Using r2SCAN in the unnamed code, we calculate the electronic permittivity of 11 crystals of three elements one after the other until one reaches 5.228 within 0.100.

Previous calculations provide the minimum direct gap of all candidates, and the following table summarizes them.

<table>
<tr><th>candidate</th><th>minimum direct gap (eV)</th></tr>
<tr><td>Ca2ZnN2 (I4/mmm)</td><td>1.364</td></tr>
<tr><td>YNbO4 (C2/m)</td><td>4.363</td></tr>
<tr><td>Si3GeO8 (C2/m)</td><td>4.901</td></tr>
<tr><td>Cs2PtBr6 (Fm-3m)</td><td>1.626</td></tr>
<tr><td>SnPN3 (Amm2)</td><td>2.041</td></tr>
<tr><td>Na4HgP2 (R-3m)</td><td>1.481</td></tr>
<tr><td>Cd3Br4F2 (I4/mmm)</td><td>2.553</td></tr>
<tr><td>MgZnO2 (P-4m2)</td><td>2.516</td></tr>
<tr><td>KSn2Cl5 (I4/mcm)</td><td>3.359</td></tr>
<tr><td>CaClF (P6_3/mmc)</td><td>6.225</td></tr>
<tr><td>RbBF4 (Cmcm)</td><td>8.472</td></tr>
</table>

The choice of the next candidate follows a trend seen in earlier results for crystals of three elements: a larger minimum direct gap mostly comes with a lower electronic permittivity.

For KSn2Cl5, our first candidate, the calculation yields 3.806.

Since the result falls short of the target, the next candidate has a smaller minimum direct gap. We take Ca2ZnN2 (1.364 eV) and find 5.732.

A straight line through the last two results puts the target at a minimum direct gap of about 1.886 eV. Among the remaining candidates, SnPN3 comes nearest (2.041 eV), and it gives 4.551.

Drawing a straight line through the two latest results, we expect the target at a minimum direct gap of roughly 1.653 eV. Cs2PtBr6, with 1.626 eV, lies nearest among the rest. It yields 3.554.

The result for Cs2PtBr6 moves away from the target, against the rule of thumb, so the minimum direct gap is not all that counts. We continue the search. We are below the target and move to Na4HgP2, whose minimum direct gap of 1.481 eV is smaller. This gives 5.291.

Here the result agrees with the target of 5.228, which identifies this crystal as the one sought.